Search over pressure for a target minimum direct gap of Mg2TiSiO6 (R3)

The aim was to find the pressure at which the minimum direct gap of Mg2TiSiO6 (R3) reached 3.438 eV, within 0.010 eV. Each run was a PBE calculation in VASP 6.6.1. The calculations could be set up only at the following settings: 0, 3, 6 and 9 GPa.

At 0 GPa, the first result was 3.416 eV. The value from the first run, made at the edge of the available settings, was too low. This left settings on one side only. 6 GPa came next and gave 3.513 eV. The runs at 0 GPa and 6 GPa bracketed the target. A run at 3 GPa, between the two, gave 3.465 eV. The search closed with no setting inside the tolerance. The results for 0 GPa and 3 GPa, two neighbouring settings, lay on either side of 3.438 eV. Of these, 0 GPa was closer, giving 3.416 eV. A linear estimate put the target at roughly 1.3 GPa.